The aim was to find which of 15 crystals that contain arsenic had a band gap of 0.492 eV, within 0.070 eV. The band gap was calculated with r2SCAN in VASP, one candidate at a time. Structural relaxation had been carried out earlier with a different method, PBE.

Each candidate was listed with its mean atomic mass, which was known beforehand.

```
candidate          mean atomic mass (u)
KAg2AsO4 (I-42m)                   49.2
Zn3Sn3As4 (P-42m)                  85.2
Al5Sb3AsP (P1)                     60.6
Ga4SbAs2P (Pmm2)                   72.7
InBSbAs (Pmm2)                     80.6
TiPbAsN (P3m1)                     86.0
Al2Ga2As3N (C2)                    54.0
AlGaIn2As4 (Pm)                    78.3
FeAs2 (Pnnm)                       68.6
Al5InAs3P3 (Cm)                    47.3
Cd2AsI (R-3m)                     106.7
Al2In2As3P (R3m)                   67.4
AlGa2AsP2 (Imm2)                   50.5
Sc2AlAs3 (P-6m2)                   56.9
NaLiAs2F12 (R-3m)                  25.5
```

In earlier results for crystals that contain arsenic, those with a higher mean atomic mass had mostly shown a smaller band gap. The candidates were selected on this basis.

The search started with Al5InAs3P3, for which the result was 1.496 eV. A result that high called for a higher mean atomic mass. The next candidate, Al5Sb3AsP, with a mean atomic mass of 60.6 u, gave 1.508 eV. Contrary to the rule of thumb, Al5Sb3AsP gave a result further from the target. The mean atomic mass evidently did not decide everything, and the search continued. A result that high called for a higher mean atomic mass. The next candidate, Ga4SbAs2P, with a mean atomic mass of 72.7 u, gave 0.341 eV. A linear estimate through the last two results suggested a mean atomic mass near 71.1 u. The nearest remaining candidate, FeAs2 at 68.6 u, yielded 0.499 eV. The result matched the target of 0.492 eV within the tolerance, so this crystal was the one sought.